# Setting the volume per atom of TiO2 (Pnma) through the strain along [100] under uniaxial stress

The goal is a volume per atom of 15.782 Å³ for TiO2 (Pnma), within 0.050 Å³. We look for the strain along [100] under uniaxial stress that gives it. The runs use PET-MAD-S 1.6 in UPET. Nothing between the listed points is computed. The available settings are -4.5, -3, -1.5 and 0 %.

We start at -4.5 %. The result is 15.247 Å³. The value came out too low. What we know is that stretching a crystal usually gives it more volume. So -3 % is the sensible next step. It gives 15.477 Å³. The last two runs define a straight line. That line reaches the target around -1.0 %. So we go to -1.5 %, which gives 15.688 Å³. Still short of the target, though moving the right way. At 0 % we get 15.947 Å³. Look at -1.5 % and 0 %, which sit next to each other. The target 15.782 Å³ falls between their results. But neither one is close enough. Of the two, -1.5 % comes closest, at 15.688 Å³. Drawing a line between them, we would hit the target near -1.0 %.